Finding the share of Al replaced by Ga that gives RbKAl2H8 (Cmmm) the wanted lattice parameter c

We want to find the share of Al replaced by Ga at which RbKAl2H8 (Cmmm) has a lattice parameter c of 5.5029 Å, give or take 0.0200 Å. To find it, we run PBEsol in GPAW. Runs exist for 0, 25, 50, 75 and 100 %. Those are the only settings we can pick from.

At 0 %, the first calculation comes out at 5.5921 Å.

So the opening run was at the edge of the range, and it gave too high a value. There is no room to go further out, which means every remaining candidate is on one side. We take 50 % next and get 5.4312 Å.

Using a straight line through the two latest runs, we'd expect the target at about 28 %. We run the nearest setting, 25 %, and get 5.5053 Å.

That meets the target of 5.5029 Å within the tolerance. The search took three runs in total.